**Uniaxial stress of Ni2Pt2Si3Ge (Pm) as a function of strain along [100] under uniaxial stress**

Task: find the strain along [100] under uniaxial stress at which Ni2Pt2Si3Ge (Pm) has a uniaxial stress of -4.602 GPa (tolerance 0.400 GPa). Method: PBEsol, in Quantum ESPRESSO. Only the settings -2, -1, +1 and +2 % are available for calculation.

Starting at +1 %: 1.980 GPa.

The value is too high. Given that more stretching needs more tensile stress, the appropriate next setting is -2 %. The run with -2 % gives -4.447 GPa.

That meets the target of -4.602 GPa within the tolerance, so no further run is needed.